We look for the shear strain between [100] and [010] at which ZnCd6S7 (Cm) has a mean nearest-neighbour distance of 2.463 Å, within 0.001 Å. The runs use Stillinger-Weber in LAMMPS 22 Jul 2025. The available settings are 0, +1.12, +2.25 and +3.38 %. No other settings can be run.

A first calculation at 0 % returns 2.473 Å. After a first run at the end of the range that came out too high, only one direction is left. +2.25 % gives 2.467 Å. From the last two runs, a straight line hits the target at roughly +3.8 %. At +3.38 %, the closest setting, the result is 2.463 Å. That is close enough to 2.463 Å. The search stops after three runs.

The following table gives every run in sequence.

| strain (%) | mean nearest-neighbour distance (Å) |
|---|---|
| 0 | 2.473 |
| 2.25 | 2.467 |
| 3.38 | 2.463 |